# Locating a desired volume per atom among crystals that contain magnesium

To find which of 13 crystals that contain magnesium has a volume per atom of 16.11 Å³ within 0.90 Å³, I calculated the candidates one by one using MACE at the MACE-MPA-0 level. For all candidates the mean atomic mass is known beforehand, as shown here.

| candidate | mean atomic mass (u) |
|---|---|
| MgZnCu2O4 (Pmmm) | 35.10 |
| Mg2ZnHgO4 (Imm2) | 47.32 |
| MgCd3O4 (P3m1) | 53.19 |
| Mg2HfSiO6 (R3) | 35.12 |
| MgNbO3 (cubic perovskite) | 33.04 |
| Mg3PbTe2Se2 (Cm) | 86.66 |
| BaMg2Sb2 (I4/mmm) | 85.89 |
| CaMgO2 (Pmn2_1) | 24.10 |
| YMg2VO6 (Cc) | 28.45 |
| Mg3CoF8 (Cmmm) | 23.65 |
| MgZnPb2Sb4 (I-4) | 123.89 |
| Mg2Pb2Te3Se (Pmmm) | 115.60 |
| Mg3Zn4CdO8 (Pm) | 35.93 |

Earlier results show a tendency among crystals that contain magnesium: a higher mean atomic mass mostly goes with a larger volume per atom. This served as a guide for the choice.

1. I began with Mg2HfSiO6, which gave 10.26 Å³.
2. As the result was below the target, the next candidate needed a higher mean atomic mass. MgCd3O4, with 53.19 u, gave 15.84 Å³.

This crystal is the one that was sought, and the search ended after two runs.